In this exercise, the volume per atom of 12 crystals that contain hafnium is calculated candidate by candidate with rev-vdW-DF2 in VASP, until one is found at 31.8 Å³ within 0.6 Å³.

The mean atomic mass of each candidate is already known and is listed below.

```
candidate   structure  mean atomic mass (u)
HfCl3        P6_3/mcm                  71.2
HfN         rock salt                  96.2
HfSn2Se3S3         Cm                  83.2
HfSi5SnC5        P3m1                  41.5
HfPt2SnSe8       P2/m                 109.9
Hf3WTe8          Imm2                 145.0
HfO2        CdI2 type                  70.2
HfSnSe2S2       P-3m1                  86.5
ZrHfSe4          P2/c                  97.6
HfSnTe4          P2/m                 134.6
HfPt2SnTe8       P2/m                 142.3
HfTiTeSe3      P2_1/m                  98.5
```

Earlier results for crystals that contain hafnium show that those with a higher mean atomic mass mostly have a larger volume per atom as well. This guides the choice of the next candidate.

Starting with HfSnSe2S2, we obtain 23.9 Å³.

This is too low, so a crystal with a higher mean atomic mass is taken next: HfSnTe4, with a mean atomic mass of 134.6 u. It gives 31.8 Å³.

This crystal is therefore the one sought, and the search ends here.